**The biaxial strain in the (110) plane at which MgO (rock salt) reaches the wanted mean nearest-neighbour distance**

To find the biaxial strain in the (110) plane that gives MgO (rock salt) a mean nearest-neighbour distance of 2.148 Å (within 0.001 Å), I ran SIESTA 5.4.2 with vdW-DF-cx at several settings. The calculations can only be done at 0, +1.2, +2.4 and +3.6 %, so those are the values to pick from.

At +3.6 %, the result was 2.157 Å.

The value is too high. From physics, stretching a crystal usually moves its atoms apart. So the next run uses +2.4 %. The result is 2.148 Å.

This lies within the tolerance of the target. The search took two runs.